Target: a volume per atom of 20.656 Å³, within 0.500 Å³, among 12 crystals that contain sulfur. Each candidate is calculated with SevenNet-l3i5 in SevenNet, one after the other.

Each candidate's mean atomic mass is available in advance and appears in the table below.

```
candidate          mean atomic mass (u)
Zn3CdSO3 (Pm)                      48.6
AlInS3 (P6_3/mmc)                  47.6
ScZr3S4 (Pm-3m)                    55.9
Fe2Te3S (Pm)                       87.8
Ce2SO2 (P-3m1)                     68.9
Cd4TeSeS2 (Cm)                     90.0
Zr2CS (P6_3/mmc)                   56.6
La2S2O (Pnma)                      71.6
Pb2SeS (P4/mmm)                   131.4
Sc2GeS4 (I-4m2)                    41.5
Au2S3 (Fdd2)                       98.0
TaNb5S4O4 (Pm)                     59.8
```

In crystals that contain sulfur, the volume per atom is mostly larger when the mean atomic mass is higher, as earlier results show. The search uses this trend to pick candidates.

Calculation of Au2S3 comes first and gives 22.184 Å³.

Too high. The next candidate, Cd4TeSeS2, has a lower mean atomic mass of 90.0 u and gives 29.473 Å³.

The rule of thumb fails for Cd4TeSeS2, whose result is further from the target. Other factors besides mean atomic mass play a part, and the search continues. Since the value is above the target, a crystal with a lower mean atomic mass is chosen next. This is Sc2GeS4, at 41.5 u, and it gives 20.695 Å³.

This crystal meets the target of 20.656 Å³, found after three runs.